The question is which of 14 crystals of space group I4/mmm that contain antimony has a formation energy of -0.4847 eV/atom, within 0.0300 eV/atom. The formation energy is calculated for one candidate at a time with PET-OMat-S in UPET 0.3.1. Values of the mean nearest-neighbour distance are available for every candidate from prior calculations. They are given in the table.

| candidate | mean nearest-neighbour distance (Å) |
|---|---|
| BaHfSb2 | 3.159 |
| InPd4Sn2Sb | 2.749 |
| Ni8Cu2Ag2SnSb3 | 2.594 |
| YPt2Sb2 | 2.812 |
| InAu4Sn2Sb | 2.873 |
| EuMnSb2 | 2.996 |
| Ni8Cu2Ag2Sn3Sb | 2.587 |
| Ni4AgSn2Sb | 2.578 |
| Ti2Sb | 2.795 |
| InCu4Sn2Sb | 2.705 |
| BaCrSb2 | 3.073 |
| Ni4Sn2BiSb | 2.613 |
| InAg4Sn2Sb | 2.907 |
| BaCdSb2 | 3.199 |

Among crystals of space group I4/mmm that contain antimony, a larger mean nearest-neighbour distance has mostly gone with a lower formation energy in earlier results, and the choice is made accordingly.

1. The first calculation, for YPt2Sb2, yields a formation energy of -0.5705 eV/atom.
2. The result falls short of the target. The next candidate is therefore InPd4Sn2Sb, whose mean nearest-neighbour distance is smaller at 2.749 Å. Its result is -0.2536 eV/atom.
3. A linear estimate from the last two results puts the target near a mean nearest-neighbour distance of 2.795 Å. The closest remaining candidate is Ti2Sb, with 2.795 Å, which yields -0.4731 eV/atom.

Since this crystal matches the target of -0.4847 eV/atom, the search concludes with it.